The task is to find the biaxial strain in the (010) plane at which Li2HfMoO6 (C2) has a minimum direct gap of 5.148 eV, within 0.006 eV, using PBE0@PBE calculations in GPAW. Structural relaxation was done beforehand, with PBE. The calculations can only be run at a fixed set of settings: -2.4, -1.6, -0.8 and 0 %.

Starting at 0 %, the calculation gives 5.255 eV. With the first run at a limit of the range and its value too high, the remaining candidates all lie on one side. Trying -0.8 % next gives 5.237 eV.

The direction was right but the distance was not, so -2.4 % comes next, with a result of 5.145 eV. Close enough: the search is complete. Strictly, interpolation between the runs suggests 5.148 eV is hit at about -2.348 %.